The task is to find the biaxial strain in the (001) plane at which Mg3BN3 (P4/mmm) has a median optical transition energy of 9.332 eV, within 0.010 eV, using TASK calculations in VASP 6.6.1. Structural relaxation was done beforehand, with HSE06. Runs are possible at -2, -1, 0, +1 and +2 %, and at no other settings.

Starting at 0 %, the calculation gives 9.247 eV. With the value too low and no direction yet known, the next calculation goes to +2 %. It returns 9.127 eV.

A linear estimate puts the target at about -1.4 %. With -1 % as the closest available setting, the calculation returns 9.301 eV. A straight line through the last two runs reaches the target at about -1.5 %. The nearest available setting is -2 %, which gives 9.350 eV. The search ends without a match. The settings -2 % and -1 % are neighbours, and the target of 9.332 eV lies between their results, yet neither comes within the tolerance. The closer of the two is -2 %, with 9.350 eV, and a straight line between the two results reaches the target at about -1.6 %.

The table that follows gathers every run in this search, from first to last.

```
strain (%)  median optical transition energy (eV)
0                                           9.247
2                                           9.127
-1                                          9.301
-2                                          9.350
```